For MoO3 (P2_1/m), we seek the biaxial strain in the (001) plane at which the onset of strong absorption equals 4.205 eV within 0.010 eV, using r2SCAN+rVV10 (shifted to the HSE06 gap) calculations in VASP 6.6.1. For reference, the available settings are -1.5, -1, -0.5 and 0 %, and no others.

Starting at -1.5 %, the calculation gives 4.172 eV. Since the first run already used the outermost setting and fell short, only one side of the range is left to try. With -1 %, the value comes out at 4.232 eV. No setting meets the target of 4.205 eV. The neighbouring settings -1.5 % and -1 % give results on either side of it, and both fall outside the tolerance. Of these, -1 % comes closest at 4.232 eV. Interpolating linearly, the target would be reached at about -1.22 %.